The aim here is to find which of 14 crystals of space group R-3m that contain iridium has a Young's modulus of 290 GPa within 10 GPa, calculating the Young's modulus with PET-OMat-S in UPET 0.3.1 for one candidate at a time.

For each candidate, the volume per atom is already known from previous calculations and is shown below.

```
candidate   volume per atom (Å³)
Ir4SiGe                    15.65
Be2AlGaIr4                 12.59
Ta4Fe2IrOs                 15.62
Co3IrW2                    12.92
Y4MgScIr2                  22.69
Sc4Ga2PtIr                 18.20
IrRuSi4                    15.54
AuIrSe2                    22.98
Ir3Ru4                     14.10
AuIrTe2                    27.86
Ni2Cu2Ir                   12.18
NiIr3Si8                   15.08
AuIrS2                     19.64
Co2NiIr                    12.11
```

Earlier results for crystals of space group R-3m that contain iridium show that those with a larger volume per atom mostly have a lower Young's modulus, and this guided the choice of candidates.

The first candidate is NiIr3Si8, whose Young's modulus comes out as 98 GPa. The value is too low, which points to a crystal with a smaller volume per atom, and Ni2Cu2Ir, whose volume per atom is 12.18 Å³, yields 230 GPa. To raise the value, the search moves to a smaller volume per atom and takes Co2NiIr (12.11 Å³), which gives 291 GPa. This is the crystal the search was looking for, so no further candidates were examined.